Finding the biaxial strain in the (0001) plane that gives Si4SnC5 (P3m1) a chosen mean nearest-neighbour distance

At what biaxial strain in the (0001) plane is the mean nearest-neighbour distance of Si4SnC5 (P3m1) equal to 1.895 Å, within 0.001 Å? PBE calculations in GPAW give the answer. The available settings are -3.6, -2.4, -1.2 and 0 %, and no others can be run.

A run at -2.4 % yields 1.902 Å.

The current value is too high. It is known that stretching a crystal usually moves its atoms apart. This points to -3.6 %, and the run there gives 1.896 Å.

At -3.6 % the result is 1.896 Å, which meets the target of 1.895 Å after two runs.